My target is a volume per atom of 14.33 Å³ for MgSnN2 (P3m1), with a tolerance of 0.20 Å³. I vary the share of Sn replaced by Si and calculate each setting with PBE in VASP 6.6.1. Runs are possible only at 0, 33.3, 66.7 and 100 %, so the answer has to come from these settings.

My first calculation was at 66.7 %. The result is 11.99 Å³.

That is too low, but from one run I cannot yet say which way the setting should change. A second run at 33.3 % gives 13.14 Å³.

The change was in the right direction but too small. At 0 %, further along, the result is 14.44 Å³.

This meets the target within the tolerance, so I concluded the search after three runs.

To reach exactly 14.33 Å³, the interpolated setting would be about 2.8 %.

The runs described in this report are summarised below in the order they were made.

<table>
<tr><th>share replaced (%)</th><th>volume per atom (Å³)</th></tr>
<tr><td>66.7</td><td>11.99</td></tr>
<tr><td>33.3</td><td>13.14</td></tr>
<tr><td>0</td><td>14.44</td></tr>
</table>